This search looks for the biaxial strain in the (0001) plane that gives GeSn (P3m1) a volume per atom of 27.97 Å³, within 0.08 Å³. Each run is a calculation with PBEsol in GPAW. Runs were possible at a fixed set of values, namely -2, -1, 0, +1 and +2 %.

The first run, at 0 %, gives 28.56 Å³.

So far the value is too high. Physics tells us that stretching a crystal usually gives it more volume. That points the search toward -1 %. The run there gives 28.16 Å³.

The change went the right way without arriving. So the next run moves on to -2 %. It returns 27.76 Å³.

The search ends without a match. Settings -2 % and -1 % are neighbours, and the target of 27.97 Å³ lies between their results. Neither result is within the tolerance, though. The closer of the two is -1 %, at 28.16 Å³. A straight line between them would reach the target at about -1.5 %.